## Tellurium-doped crystals that contain sulfur: selection by gap between filled and empty levels

Goal: among 11 tellurium-doped crystals that contain sulfur, find one with a gap between filled and empty levels of 1.2 eV, within 0.1 eV. Gap between filled and empty levels is calculated one candidate at a time with PBEsol in the unnamed plane-wave code.

Distance to the site's neighbours of the candidates, from earlier calculations:

| candidate | crystal structure | defect | mean distance to neighbours (Å) |
|---|---|---|---|
| MgCd5S6 | P3m1 | Te-doped, cell of 36 atoms | 2.7550 |
| SnS2 | Fd-3m | Te-doped, cell of 48 atoms | 2.8615 |
| Cd3SeS2 | Cm | Te-doped, cell of 36 atoms | 2.7552 |
| Mg2ZnCd2S5 | Imm2 | Te-doped, cell of 30 atoms | 2.7262 |
| Ag2HgSnSe2S2 | C2 | Te-doped, cell of 32 atoms | 2.7565 |
| In4CdSb4S | R3m | Te-doped, cell of 30 atoms | 2.9002 |
| ScInS2 | P6_3/mmc | Te-doped, cell of 32 atoms | 2.8938 |
| Sc2S3 | Fddd | Te-doped, cell of 40 atoms | 2.8215 |
| CdHg2Se2S | Cmc2_1 | Te-doped, cell of 36 atoms | 2.7673 |
| Cd4Se3S | Cm | Te-doped, cell of 32 atoms | 2.7581 |
| Mg2ZnSe2S | Cmc2_1 | Te-doped, cell of 48 atoms | 2.7079 |

The choice follows a trend seen before in tellurium-doped crystals that contain sulfur. A larger distance to the site's neighbours there mostly means a smaller gap between filled and empty levels.

First candidate: Te-doped CdHg2Se2S. Gap between filled and empty levels: 0.0 eV. The result is below target, so Te-doped Mg2ZnSe2S, with a smaller distance to the site's neighbours of 2.7079 Å, is next. It gives 2.3 eV. A straight line through the last two results puts the target at a distance to the site's neighbours of about 2.7363 Å. Closest remaining: Te-doped Mg2ZnCd2S5 (2.7262 Å), giving 1.7 eV. Line through the last two results: distance to the site's neighbours ≈ 2.7414 Å. Nearest candidate left is Te-doped MgCd5S6 at 2.7550 Å. It gives 1.0 eV. After four runs, the search stops here. The trend in the results and the search rule place the wanted distance to the site's neighbours between 2.7262 Å and 2.7550 Å, and no untried crystal has a value there. The nearest was Te-doped MgCd5S6's, at 1.0 eV.